Among 12 crystals of four elements, which one reaches a band gap of 2.822 eV, to within 0.090 eV? Candidates are calculated one by one with PBE+D3 in CP2K. The crystal structures had been relaxed with LDA before these calculations. The mean atomic mass of each candidate is already known and is listed below.

```
candidate,mean atomic mass (u)
AlGaIn2P4 (Pmm2),56.3
Ag2SiTeO6 (R3),46.7
Ge4SN4O (Cm),39.5
Cd6Te3SeS2 (Cm),100.0
Ba3NaSbO6 (R-3c),59.3
MgZn2CdO4 (Pm),41.4
Ba3NaBiO6 (R-3c),67.3
MgGaInO4 (R3m),39.0
Ga2InSbAs2 (P3m1),87.6
Cd4PbSeS4 (I-4m2),86.4
AlGaIn2As4 (Pmm2),78.3
AlGaIn2O6 (R3),42.2
```

For crystals of four elements, those whose mean atomic mass is higher have mostly had a band gap that is smaller, according to earlier results. That guides which candidate comes next.

I start with Ba3NaBiO6, which gives 2.286 eV. The result is below the target. I turn to a crystal with a lower mean atomic mass, AlGaIn2P4 (56.3 u), which gives 1.476 eV. AlGaIn2P4 does not follow the rule of thumb: its result moved away from the target. So mean atomic mass is not the whole story. The search goes on. Since the value is too low, a lower mean atomic mass is needed. Ge4SN4O has 39.5 u and gives 2.768 eV. So this is the crystal that fits the target of 2.822 eV. The search ends after three runs.